Finding the pressure that gives Nb (bcc) the wanted density

This entry searches for the pressure at which the density of Nb (bcc) is 8.563 g/cm³, allowing 0.030 g/cm³. PET-OMat-S calculations in UPET supply the values. The setup allows runs at 0, 3, 6 and 12 GPa, with no settings in between or beyond these.

At 0 GPa the result is 8.435 g/cm³. So far the result is too low. It is known that pressure raises the density. That points to 6 GPa as the next setting, and it gives 8.720 g/cm³. The straight line through the two latest points crosses the target at roughly 2.7 GPa. At 3 GPa, the nearest setting, the value is 8.580 g/cm³. That is close enough to the target of 8.563 g/cm³, and the search stops after three runs.